Finding a crystal with a given effective electron mass among crystals of four elements

The task: find one of 9 crystals of four elements whose effective electron mass is 1.150 mₑ, within 0.040 mₑ. We calculate candidates one by one with r2SCAN+D3(BJ) in the unnamed code. PBE+D3(BJ) provides the relaxed structures. The calculations here start from them.

For each candidate, earlier calculations provide the minimum direct gap. We list these values below.

| candidate | minimum direct gap (eV) |
|---|---|
| In6TeSe2S3 (Cm) | 0.78 |
| SrHgPBr (Pmm2) | 1.12 |
| Ga2In2TeSe3 (R3m) | 0.31 |
| Zr2Cd2P3Cl3 (C2/m) | 1.04 |
| Bi3SbTe5Se (Cm) | 0.37 |
| LiGeH3O3 (Pna2_1) | 4.42 |
| CaMg2HgO4 (R3m) | 1.80 |
| ZrHfSn2S8 (Pm) | 1.46 |
| LiSiH3O3 (Pna2_1) | 5.44 |

The choice follows a trend from earlier results for crystals of four elements: a larger minimum direct gap mostly comes with a larger effective electron mass.

First we calculate Zr2Cd2P3Cl3. We get 0.873 mₑ.

The result lies below the target. The next candidate needs a larger minimum direct gap. We take CaMg2HgO4 (1.80 eV) and get 0.428 mₑ.

The rule of thumb fails for CaMg2HgO4. Its value moves the wrong way. The minimum direct gap explains only part of the trend. The search continues. We need a higher value, so we move to a larger minimum direct gap. LiSiH3O3 has 5.44 eV and gives 1.134 mₑ.

This is within the tolerance of the target, and the search stops after three runs.